The target is a volume per atom of 35.35 Å³ for Sr3GeS (P3m1), within 0.10 Å³. To find the biaxial strain in the (0001) plane that gives it, runs with SevenNet-l3i5 in SevenNet were made. Only the following settings are available for the runs: 0, +1, +2 and +3 %.

Starting at +3 %, the calculation yields 35.53 Å³.

It is known that stretching a crystal usually gives it more volume. As the current value is too high, the next setting is +2 %, and it gives 35.05 Å³. Although 35.35 Å³ lies between the results for +2 % and +3 %, two neighbouring settings, neither is within the tolerance, and the search stops without a match. The nearer is +3 %, giving 35.53 Å³. Linear interpolation between them reaches the target at about +2.6 %.